We seek the biaxial strain in the (001) plane at which ZnO (zinc blende) has a volume per atom of 11.85 Å³, to within 0.01 Å³, and we use Tersoff in LAMMPS 22 Jul 2025 to find it. Our calculations admit no settings other than -0.75, 0, +0.75 and +1.5 %.

A first calculation at 0 % returns 11.79 Å³. The value so far is too low. Since stretching a crystal usually gives it more volume, the next run moves to +0.75 %, which gives 11.85 Å³. The result is close enough to the target of 11.85 Å³, so no further run is needed.